This section looks for the biaxial strain in the (0001) plane at which the in-plane stress of ZnS (P6_3mc) is 2.287 GPa, within 0.200 GPa. All runs use PBEsol in SIESTA 5.4.2. Calculations can be carried out only at the following settings: -1.6, -0.8, +0.8 and +1.6 %.

The search starts at -1.6 %, which gives -2.568 GPa. Physically, more stretching needs more tensile stress. The value so far being too low, the next run uses -0.8 % and produces -1.133 GPa. Next, a linear estimate through the last two runs gives about +1.11 %, so the run is made at +0.8 %, the nearest available. It gives 1.187 GPa. A straight line through the last two runs reaches the target at about +1.56 %. The nearest available setting is +1.6 %, which gives 2.303 GPa. That result lies within the tolerance, so the search stops here after four runs.